The volume per atom of crystals of space group Pm: a targeted search

Among 10 crystals of space group Pm, a crystal is sought whose volume per atom equals 22.06 Å³ to within 0.40 Å³. Candidates are calculated one after the other with PBE+D3(BJ) in GPAW 26.7.0. The table below lists the candidates together with their mean atomic masses, which are already known.

| candidate | mean atomic mass (u) |
|---|---|
| TiMoS4 | 45.3 |
| Al2Ga6Te3Se3S2 | 72.3 |
| W4Te7Se | 142.3 |
| TiSnSeS3 | 57.0 |
| Au2PH2Cl | 77.1 |
| Ti2W2Se5S3 | 79.5 |
| Bi3SbTe6 | 151.4 |
| Sb4Te2Se3S | 101.1 |
| SbAs3Te3Se3 | 96.6 |
| TaGaAs2Br2 | 93.4 |

Within crystals of space group Pm, earlier results show a larger volume per atom mostly accompanying a higher mean atomic mass, which guides the selection.

The search begins with Al2Ga6Te3Se3S2, which gives 25.82 Å³.

As the value exceeds the target, the next candidate is chosen with a lower mean atomic mass. This is TiMoS4 (45.3 u), which yields 17.32 Å³.

A straight line through the last two results puts the target at a mean atomic mass of about 60.4 u. Of those left, TiSnSeS3 comes nearest (57.0 u), and it gives 21.16 Å³.

The search ends here without a match. Taken together with the guiding rule, the results so far place the mean atomic mass of the wanted crystal between 57.0 u and 72.3 u, yet none of the untried candidates falls in this interval. The closest result, obtained after three runs, was that of TiSnSeS3, at 21.16 Å³.